Locating the strain along [110] under uniaxial stress at which BaNaZrBiO6 (P4/nmm) attains a required band gap

The aim here is to find the strain along [110] under uniaxial stress for which BaNaZrBiO6 (P4/nmm) has a band gap of 1.970 eV, to within 0.004 eV. Calculations were carried out with VASP at the SCAN level. The atomic positions and cell parameters used were those obtained from a previous r2SCAN relaxation. Runs are available at -1.5, -1, -0.5 and 0 % and at no other settings.

The initial setting of 0 % results in 1.889 eV.

Since the first run was made at an extreme setting and the value obtained was too low, the remaining settings all lie on one side. Of these, -1 % is the next, and it gives 1.942 eV.

A linear estimate based on the last two points places the target near -1.53 %. We therefore ran at -1.5 %, the closest setting available, and obtained 1.969 eV.

As this falls within the tolerance, the search stops, having taken three runs in total.